Which of 9 hafnium vacancies has a defect formation energy of 17.9 eV, within 0.5 eV? The defect formation energy is calculated with LDA in the unnamed code, one candidate at a time. The table gives the maximum shift of a host atom of every candidate from earlier calculations.

```json
[
  {"candidate": "Hf4CN2", "crystal structure": "I4/mmm", "defect": "Hf vacancy (5-fold site), cell of 34 atoms", "max. shift of a host atom (Å)": 0.11},
  {"candidate": "HfTa2C3", "crystal structure": "Immm", "defect": "Hf vacancy, cell of 29 atoms", "max. shift of a host atom (Å)": 0.10},
  {"candidate": "CaHfNi2C2", "crystal structure": "P-4m2", "defect": "Hf vacancy, cell of 23 atoms", "max. shift of a host atom (Å)": 0.12},
  {"candidate": "Zr2HfTiO8", "crystal structure": "I-4", "defect": "Hf vacancy, cell of 47 atoms", "max. shift of a host atom (Å)": 0.22},
  {"candidate": "Hf2SiSnO8", "crystal structure": "I-4m2", "defect": "Hf vacancy (4-fold site), cell of 23 atoms", "max. shift of a host atom (Å)": 0.26},
  {"candidate": "Hf3TaNb2N6", "crystal structure": "P3m1", "defect": "Hf vacancy (site 3 of 3), cell of 47 atoms", "max. shift of a host atom (Å)": 0.06},
  {"candidate": "ZrHfO4", "crystal structure": "P-4m2", "defect": "Hf vacancy, +2.4% biaxial strain in the (001) plane, cell of 47 atoms", "max. shift of a host atom (Å)": 0.25},
  {"candidate": "Hf3Ni2Si3", "crystal structure": "Cmcm", "defect": "Hf vacancy (16-fold site), cell of 47 atoms", "max. shift of a host atom (Å)": 0.14},
  {"candidate": "Hf5NbC6", "crystal structure": "P-3m1", "defect": "Hf vacancy (site 3 of 3), cell of 47 atoms", "max. shift of a host atom (Å)": 0.07}
]
```

Within hafnium vacancies, earlier results show maximum shift of a host atom and defect formation energy mostly rising together, a larger maximum shift of a host atom with a higher defect formation energy. This guides the search. The first candidate is the Hf vacancy in Hf5NbC6, with a defect formation energy of 8.7 eV. The result lies below the target, so the Hf vacancy in Zr2HfTiO8 is tried next, as its maximum shift of a host atom is larger (0.22 Å). It gives 17.6 eV. That is close enough to the target, and this crystal is the one looked for.